We have 12 crystals that contain yttrium and want one with a maximum zone-centre phonon frequency without LO shift of 138.3 cm⁻¹, allowing 20.0 cm⁻¹. Calculations with PBEsol in VASP are made for one candidate at a time.

The bulk modulus of each candidate is known from earlier calculations and is listed below.

```
candidate     structure  bulk modulus (GPa)
Y3Sc2AlN6          P2/m                 186
YSc2N3            P-3m1                 194
YB2C2            P4/mbm                 186
YPtSb      half-Heusler                 110
Y3PbC             Pm-3m                  85
YInN2            P4/mmm                 166
YAgS2              R-3m                  78
YSc4N5             I4/m                 202
Y3TlC             Pm-3m                  84
YAu2Sn          Heusler                 104
YScIn2N4           R-3m                 184
Lu2YF9            P-3m1                  94
```

Earlier results for crystals that contain yttrium show that those with a higher bulk modulus mostly have a higher maximum zone-centre phonon frequency without LO shift. We use this to guide the choice.

The search opens with YInN2. Its maximum zone-centre phonon frequency without LO shift is 463.1 cm⁻¹. The value lies above the target. Moving to a lower bulk modulus, we calculate YPtSb, whose bulk modulus is 110 GPa, and get 185.7 cm⁻¹. By a straight-line estimate, we want a bulk modulus of about 100 GPa. The remaining candidate closest to this is YAu2Sn, at 104 GPa, and it gives 145.9 cm⁻¹. The search is finished, since this crystal comes close enough to 138.3 cm⁻¹. It took three runs.